## Lattice parameter a of ZnGeAs2 (I-42d) versus share of As replaced by P: search for a target value

Target: a lattice parameter a of 5.692 Å for ZnGeAs2 (I-42d), within 0.010 Å. The share of As replaced by P is varied, and each run is calculated with PBE in GPAW. The available settings are limited to 0, 25, 50, 75 and 100 %.

Starting at 0 %, the result is 5.751 Å. With the value of the first run too high at the extreme setting, the search can proceed in one direction only. It continues with 50 %, giving 5.620 Å. By linear estimate from the last two runs, the target lies at about 23 %. The run at 25 %, the nearest setting available, gives 5.686 Å. This lies within the tolerance, and the search is complete.